# Finding a crystal with a chosen volume per atom among crystals that contain tungsten

Out of 11 crystals that contain tungsten, I looked for one with a volume per atom of 16.63 Å³, within 0.20 Å³. Each candidate was calculated in turn using MACE-MPA-0 in MACE 0.3.16.

The following table lists the known mean atomic mass of each candidate.

| candidate | mean atomic mass (u) |
|---|---|
| HfNbW2C4 (Pmm2) | 85.9 |
| VW (R-3m) | 117.4 |
| Cr2WMoSi8 (P-1) | 50.7 |
| RuW (Fd-3m) | 142.5 |
| W2Mo5 (C2/m) | 121.1 |
| RuWO5 (Amm2) | 52.1 |
| HfWO4 (P2_1) | 71.1 |
| Al10WMo (P312) | 45.8 |
| ScPt2W (Amm2) | 154.7 |
| TaWSi2Ge2 (Amm2) | 94.4 |
| VWN2 (P4/mmm) | 65.7 |

Earlier results for crystals that contain tungsten show that those with a higher mean atomic mass mostly have a larger volume per atom, and this was used to guide the choice of candidates. The calculation for VWN2, the first candidate, gives 9.32 Å³. As this is too low, a crystal with a higher mean atomic mass was needed, and ScPt2W, at 154.7 u, gives 16.60 Å³. With 16.60 Å³, ScPt2W is close enough to 16.63 Å³, and the search finished after two runs.